Task: find the biaxial strain in the (0001) plane at which the in-plane stress of NbSi5C6 (P3m1) reaches -8.7 GPa, within 0.8 GPa. We answer this with PET-OMat-S calculations in UPET. You can run the calculation at -1.6, -0.8, +0.8 and +1.6 %, but at no other setting.

We start at +0.8 %. The result is 3.4 GPa. The value so far is too high. Since more stretching needs more tensile stress, we move to -0.8 %. It gives -4.3 GPa. We draw a straight line through the last two results. It meets the target at about -1.71 %. We run at -1.6 %, the closest setting we have, and get -8.7 GPa. That meets the target of -8.7 GPa. No more runs are needed.